## Worked exercise: screening crystals of three elements for a given minimum direct gap

The exercise asked which of 10 crystals of three elements had a minimum direct gap of 1.83 eV, within 0.10 eV. The minimum direct gap was calculated with rSCAN in VASP, one candidate at a time.

Before the search, we gathered the formation energy of each candidate from earlier calculations:

```
candidate           formation energy (eV/atom)
BaTiO3 (P4mm)                           −3.422
In2AsP (P-4m2)                          −0.370
SiGeO4 (P2_1)                           −2.404
TiSnO4 (Pnc2)                           −2.625
Zr2Hf3O10 (I4/mmm)                      −3.827
BaTiO3 (Amm2)                           −3.422
SiGe2Sn (P-4m2)                          0.076
Ba4CdO5 (I4/m)                          −2.432
CaZnSe2 (P3m1)                          −1.310
SnSiO4 (P2_1)                           −2.238
```

For crystals of three elements, earlier results indicated that a higher formation energy mostly went with a smaller minimum direct gap. We used this to choose among the candidates.

For the first candidate, Zr2Hf3O10, the calculation gave 4.05 eV. Being too high, the result led to the choice of SnSiO4, a crystal with a higher formation energy of −2.238 eV/atom, which yielded 3.83 eV. The last value exceeded the target, so In2AsP, with its higher formation energy of −0.370 eV/atom, was calculated next, giving 0.50 eV. Treating the last two results as lying on a straight line suggested a formation energy of about −1.116 eV/atom, so CaZnSe2, with −1.310 eV/atom, was calculated next, yielding 1.84 eV. The result was within the tolerance of the target, which identified this crystal as the one sought.